**Searching crystals that contain tin for a wanted minimum direct gap**

Here we search 10 crystals that contain tin for one whose minimum direct gap comes to 1.670 eV within 0.100 eV. Calculations with mBJ in VASP are run for one candidate at a time. The structures themselves come from an earlier relaxation with r2SCAN, not from the method used for the properties.

We do not need to calculate the mean atomic mass, because it is already known for all candidates, and the table lists it.

<table>
<tr><th>candidate</th><th>structure</th><th>mean atomic mass (u)</th></tr>
<tr><td>Sr3HfSn2O9</td><td>P4/mmm</td><td>54.9</td></tr>
<tr><td>CaHf2SnO6</td><td>Amm2</td><td>61.2</td></tr>
<tr><td>Ga2Cd3SnO8</td><td>Cm</td><td>51.7</td></tr>
<tr><td>Zn2SiSnO6</td><td>R3</td><td>37.4</td></tr>
<tr><td>SnS</td><td>Pnma</td><td>75.4</td></tr>
<tr><td>SiGeSn4O8</td><td>P3m1</td><td>50.3</td></tr>
<tr><td>Ba2Sn3PbO9</td><td>P4/mmm</td><td>65.5</td></tr>
<tr><td>SiGeSnO6</td><td>P2</td><td>35.0</td></tr>
<tr><td>ZrSnPb2O6</td><td>Cm</td><td>72.0</td></tr>
<tr><td>SiGe2SnO8</td><td>Cmmm</td><td>35.0</td></tr>
</table>

For crystals that contain tin, earlier results show that the mean atomic mass and the minimum direct gap mostly move in opposite directions, so that a higher mean atomic mass goes with a smaller minimum direct gap. We used this trend to pick the next candidate.

We start with CaHf2SnO6. Its minimum direct gap is 3.996 eV. That is too high. The next candidate should have a higher mean atomic mass, so we choose ZrSnPb2O6, with 72.0 u, and obtain 3.492 eV. This is too high, so we next take a crystal with a higher mean atomic mass: SnS, whose mean atomic mass is 75.4 u. It gives 1.597 eV. This crystal fulfils the target of 1.670 eV. It is the one we were looking for, found after three runs.